### Search for a given density among crystals of the WC type that contain carbon

Among 8 crystals of the WC type that contain carbon, one is sought whose density equals 13.7 g/cm³, to within 0.4 g/cm³. Candidates are calculated one after another with r2SCAN, using the unnamed code. The following table lists the candidates together with their mean atomic mass, which is already known.

| candidate | mean atomic mass (u) |
|---|---|
| TiC | 29.94 |
| ZrC | 51.62 |
| TaC | 96.48 |
| MoC | 53.98 |
| WC | 97.93 |
| SnC | 65.36 |
| NbC | 52.46 |
| SiC | 20.05 |

Among crystals of the WC type that contain carbon, previous calculations indicate that a higher mean atomic mass generally accompanies a higher density. The search is directed accordingly.

The first calculation concerns SnC and yields a density of 7.5 g/cm³.

The value lies below the target. The next candidate is therefore WC, with a higher mean atomic mass of 97.93 u, and its calculation yields 15.6 g/cm³.

According to a straight line through the two most recent results, the target corresponds to a mean atomic mass of about 90.29 u. The candidate closest to this value is TaC, with 96.48 u, and it produces 13.9 g/cm³.

The value lies within the tolerance of the target, and the crystal sought has been identified after three runs.